The shear strain between [110] and [001] that brings the band gap of InP (zinc blende) to 0.53 eV ± 0.01 eV is sought, using PBEsol in the unnamed plane-wave code. Only the following settings are available for runs: 0, +1.2, +2.4 and +3.6 %.

A first calculation at 0 % yields 0.57 eV. The first run already used a setting at the end of the range, and its value came out too high. That leaves only the settings on one side of it, so the next run uses +2.4 %. It gives 0.48 eV. The last two runs, joined by a straight line, meet the target at roughly +1.1 %. The next run is at +1.2 %: 0.53 eV. The result lies within the tolerance, and no further runs are needed.